A screen of crystals of space group P2_1/c for a chosen band gap

The goal is a band gap of 3.075 eV, within 0.200 eV, among 14 crystals of space group P2_1/c. Each candidate is calculated in turn, using r2SCAN in the unnamed plane-wave code.

Known values of the volume per atom, taken from earlier calculations, are given for all candidates in the table.

| candidate | volume per atom (Å³) |
|---|---|
| ZrSnO4 | 12.5 |
| NiPtAs4 | 17.0 |
| ZrS2 | 20.7 |
| ScTaPb2O6 | 13.3 |
| LiTaO3 | 12.0 |
| CuP2 | 16.0 |
| CoAs2 | 15.3 |
| MgSiO3 | 10.4 |
| ZrTiO4 | 11.6 |
| FeAsSe | 15.7 |
| PdIrGe2 | 15.8 |
| ScAl2InO6 | 10.9 |
| RuPSe | 16.4 |
| Ag2Te | 23.1 |

Guiding the search is a trend seen earlier in crystals of space group P2_1/c, whose members with a larger volume per atom mostly show a smaller band gap.

Starting from CuP2, the calculated band gap is 1.011 eV.

Too low. Moving to a smaller volume per atom, we try LiTaO3 (12.0 Å³) and get 4.519 eV.

A linear estimate based on the last two results gives a volume per atom of about 13.6 Å³. Of the remaining crystals, ScTaPb2O6 is closest at 13.3 Å³, and its result is 3.030 eV.

Here the search ends, since this is the crystal that was looked for.